Using PBE in VASP, candidates from 15 crystals that contain barium are calculated one after another to find a volume per atom of 30.93 Å³, within 0.90 Å³. Known in advance, the mean atomic mass of the candidates is shown below.

```
candidate	mean atomic mass (u)
Ba4Zn2Bi3Sb (Cm)	142.9
BaSrMg4Bi4 (P-3m1)	115.8
Ba3Se2S (P-6m2)	100.3
BaCu2As2 (I4/mmm)	82.9
BaHgGeSe4 (Ama2)	103.8
Ba2Hf2SO5 (Pmmm)	74.4
Ba2SeS3 (P1)	75.0
BaNaCuO2 (C2/c)	51.2
BaSrSb4O12 (P2/m)	50.2
Ba2H3Se6N (P-62m)	63.8
BaInCuH6 (F-43m)	35.7
Ba2HfPbO6 (P4/mmm)	75.6
BaCo2CO (Fmmm)	56.6
BaSrZrTiO6 (Pmmm)	46.0
Ba2HfO4 (I4/mmm)	73.9
```

In earlier results for crystals that contain barium, the volume per atom is mostly larger where the mean atomic mass is higher. This is used to choose the next candidate. For BaSrMg4Bi4, the first candidate, the volume per atom comes out as 33.83 Å³. The value lies above the target, so the search turns to a lower mean atomic mass and takes BaHgGeSe4, at 103.8 u. This gives 31.54 Å³. The target of 30.93 Å³ is met by BaHgGeSe4, at 31.54 Å³, after two runs.